Which of 15 crystals that contain zinc has a minimum direct gap of 1.221 eV, within 0.060 eV? The minimum direct gap is calculated for one candidate at a time, with vdW-DF-cx in SIESTA 5.4.2.

The mean atomic mass is already known for every candidate:

| candidate | mean atomic mass (u) |
|---|---|
| ZnGeN2 (P2_1/c) | 41.5 |
| ZnHgSeS (R3m) | 94.3 |
| Mg2ZnHgTe4 (Cm) | 103.1 |
| ZnGa4CdO8 (F-43m) | 41.8 |
| ZnCdSeS (R3m) | 72.2 |
| ZnCdSnO4 (Pmma) | 51.5 |
| MgZn4Se2S3 (R3m) | 54.0 |
| ZnCdP4 (F222) | 50.3 |
| ZnGeO2 (Cmc2_1) | 42.5 |
| ZnSn3O4 (P4mm) | 60.7 |
| Mg4ZnCdAs4 (Pm) | 57.5 |
| ZnS (NiAs type) | 48.7 |
| MgZn5O6 (Cm) | 37.3 |
| ZnCdTe2 (P3m1) | 108.2 |
| Zn2SeS (P-4m2) | 60.4 |

Known trend for crystals that contain zinc: as mean atomic mass rises, minimum direct gap mostly falls. The choice of candidates follows this.

Starting candidate: Zn2SeS, with 1.737 eV. That is too high. Next comes a crystal with a higher mean atomic mass: ZnCdSeS, at 72.2 u. It gives 1.230 eV. This is the crystal the search was for. The search ends.